# Tuning the volume per atom of SiGeS4 (I-4) by strain along [001] under uniaxial stress

Using VASP 6.6.1 with PBE+D3, we change the strain along [001] under uniaxial stress for SiGeS4 (I-4) until its volume per atom lies within 0.007 Å³ of 22.968 Å³. Only -1.5, 0, +1.5 and +3 % are available as settings for the runs.

The run at +3 % comes first and returns 22.914 Å³. Since the first run, at an extreme setting, came out too low, the search can only move in one direction. 0 % is next and yields 23.018 Å³. A straight line through the last two runs reaches the target near +1.4 %. The nearest available setting is +1.5 %, which gives 22.968 Å³. That meets the target 22.968 Å³ within the tolerance. Search complete after three runs.